# Search for the share of As replaced by P at which GaAlAs2 (P-4m2) reaches a set Young's modulus

I want to find the share of As replaced by P at which GaAlAs2 (P-4m2) has a Young's modulus of 96.8 GPa, within 1.0 GPa. For this, I run SevenNet-l3i5 calculations in SevenNet. The protocol allows runs at 0, 25, 50, 75 and 100 % and at no other settings.

I begin with a run at 100 % and obtain 104.0 GPa. The first run, at the extreme end of the available settings, gave a result that was too high, so only the settings on one side of it remain. I continue with 50 %, which gives 90.4 GPa. From a straight line through the last two results, I expect the target near 74 %. At 75 %, the nearest setting I can use, the result is 97.1 GPa. This is close enough to 96.8 GPa, so no further run is needed.

All runs described so far are summarized below in the order in which I carried them out.

```
share replaced (%)  Young's modulus (GPa)
100                                 104.0
50                                   90.4
75                                   97.1
```